## Work function of TaN (WC type) as a function of thickness of a film with (11-20) faces

The question addressed is at which thickness of a film with (11-20) faces the work function of TaN (WC type) comes to 4.331 eV, within 0.010 eV. It is answered with r2SCAN calculations in VASP. Calculations can be carried out at 4.4, 7.3, 10.2 and 13.2 Å and at no other settings.

A value of 4.566 eV results from the initial run at 10.2 Å.

A second run at 13.2 Å is needed, because the first value is too high and one run gives no direction. It yields 4.588 eV.

The last step went the wrong way, so 7.3 Å, on the other side, is run next. It gives 4.546 eV.

The direction of the last step was correct, though not sufficient. At 4.4 Å, further along, 4.325 eV is obtained.

This is within the tolerance, and the search ends after four runs.